### Choice of share of Zn replaced by Mg for a target formation energy of Zn3Cd3Se2S4 (P3m1)

The formation energy of Zn3Cd3Se2S4 (P3m1) should reach -0.9906 eV/atom, within 0.0200 eV/atom. The share of Zn replaced by Mg needed for this is found by PBE calculations in ABINIT. Runs can be made at 0, 33.3, 66.7 and 100 % and at no other settings.

A first run at 33.3 % gives -0.7732 eV/atom. This is too high, and one run does not show which way to go. A second run at 66.7 % gives -0.8898 eV/atom. The last two runs, joined by a straight line, point to about 96 %. The nearest setting, 100 %, gives -0.9873 eV/atom. The result is within tolerance, which ends the search after three runs.